At which pressure does Zn2TeSe (P-4m2) attain a band gap of 2.833 eV within 0.010 eV? I address this question with PBE0@PBE in GPAW. Before these calculations, I relaxed the crystal structures with a different method, PBEsol. For this question I was limited to 0, 2, 4 and 6 GPa.

My first run, at 4 GPa, gives 2.777 eV. The value lies below the target. With only one point I cannot tell the direction, so I try 2 GPa next and obtain 2.704 eV. Drawing a straight line through the two most recent results, I place the target at about 5.5 GPa. The calculation at 6 GPa, the closest setting available, yields 2.829 eV. The result agrees with 2.833 eV within the tolerance, which concluded the search. In total I made three runs.